### A search through crystals of two elements for a given volume per atom

One of 15 crystals of two elements is wanted with a volume per atom of 13.8 Å³, within 1.0 Å³. Candidates are calculated one at a time with PBE, using VASP.

What is known beforehand is the mean atomic mass of each crystal, listed in the table below.

| candidate | structure | mean atomic mass (u) |
|---|---|---|
| HfN | Cm | 96.25 |
| Ba3Os | Cu3Au type | 150.56 |
| LaH | zinc blende | 69.96 |
| Bi2Te3 | Pm-3m | 160.15 |
| BaAs | Cmcm | 106.13 |
| AlO2 | Cmmm | 19.66 |
| Sn4S | I-43m | 101.38 |
| Al2H | P6/mmm | 18.32 |
| W2Cl3 | P6/mmm | 94.81 |
| Al2W3 | I4/mmm | 121.10 |
| MgSe | Cm | 51.64 |
| Ba3Si2 | P-3m1 | 93.63 |
| TiB5 | P6/mmm | 16.99 |
| Ge2Sn | C2/m | 87.99 |
| CsCu2 | fluorite | 86.67 |

Earlier results for crystals of two elements offer a useful guide: among them, a higher mean atomic mass mostly goes with a larger volume per atom. That pattern shapes the choice of which candidate to try.

The calculation begins with LaH and returns 21.7 Å³. That is too high, so the next candidate should have a lower mean atomic mass: MgSe, with 51.64 u. It gives 26.9 Å³. With MgSe, the value went the wrong way, which shows that the mean atomic mass is not the only thing that matters. Even so, the search carries on. Being too high, the result points towards a lower mean atomic mass, so TiB5 is tried next. Its mean atomic mass is 16.99 u, and it yields 7.2 Å³. On a linear estimate from the last two results, the target lies at a mean atomic mass near 28.60 u. AlO2, with 19.66 u, is the closest of the remaining crystals and gives 14.1 Å³. That is within the tolerance, so this crystal is the one the search was looking for, found after four runs.